A search among crystals of space group C2/m for a prescribed bulk modulus

Calculations with PBEsol, performed in the unnamed plane-wave code for one candidate at a time, are used to find which of 15 crystals of space group C2/m has a bulk modulus of 334 GPa to within 10 GPa.

Earlier calculations provide the volume per atom for every candidate, as given in the following table.

| candidate | volume per atom (Å³) |
|---|---|
| ScInN2 | 11.9 |
| WMo2N3 | 9.8 |
| MgVO2 | 9.3 |
| MgSb2O6 | 12.5 |
| TaNb3V2C6 | 10.3 |
| TaGaO4 | 12.5 |
| Lu3InN4 | 13.0 |
| SnPb3Te4 | 32.8 |
| Cs2LiGaH4F2 | 15.8 |
| Y3Sc2GaN6 | 12.6 |
| Na7Ag2P3 | 36.2 |
| Si3Ge | 20.6 |
| HgSn5Se6 | 25.7 |
| Ba2Sn3O8 | 16.1 |
| SrTaNO2 | 13.0 |

The choice of candidates is guided by earlier results for crystals of space group C2/m, in which a larger volume per atom mostly accompanies a lower bulk modulus. The first candidate is Si3Ge, with a calculated bulk modulus of 88 GPa. The value is below the target. A smaller volume per atom is therefore sought, and WMo2N3 (9.8 Å³) is calculated next, giving 392 GPa. A linear estimate from the two latest results gives a volume per atom of approximately 11.9 Å³. Of the candidates not yet calculated, ScInN2 lies nearest at 11.9 Å³, and it yields 195 GPa. A linear estimate from the last two results places the target near a volume per atom of 10.4 Å³. The nearest remaining candidate is TaNb3V2C6, with 10.3 Å³, which yields 318 GPa. No untried candidate has a volume per atom between 9.8 Å³ and 10.3 Å³, which is the range indicated by the results so far and by the rule guiding the search. The search is therefore closed after four runs. The closest result was 318 GPa, for TaNb3V2C6.